The aim here is to find, among 8 films that contain gallium, one with an ionisation energy of 8.6 eV to within 0.1 eV. Each candidate is calculated in turn using PBE0@PBE in GPAW. We used crystal structures relaxed earlier with LDA. Each candidate's band gap has been calculated before, and the values are gathered here.

```
candidate	crystal structure	film	band gap (eV)
Al3GaSbAs3(010)	Cm	4.1 Å	2.986
Ga2InAs3(100)	Imm2	4.1 Å	2.885
Ga3AlAs4(010)	Cm	9.9 Å	2.560
AlGaSbAs(11-20)	R3m	8.3 Å	1.992
Ga2S3(010)	Cc	12.6 Å	3.834
GaSb(110)	zinc blende	8.6 Å	1.769
AlGaO3(001)	C2/m	11.0 Å	4.176
GaN(110)	zinc blende	7.9 Å	3.584
```

For films that contain gallium, a larger band gap has mostly gone along with a higher ionisation energy in earlier results. That trend guides which candidate to try.

Our first calculation, for AlGaSbAs(11-20), yields 5.5 eV.

That is too low, so we turn to a crystal with a larger band gap: AlGaO3(001), whose band gap is 4.176 eV. It gives 8.6 eV.

This is the crystal we were looking for, so the search stops here.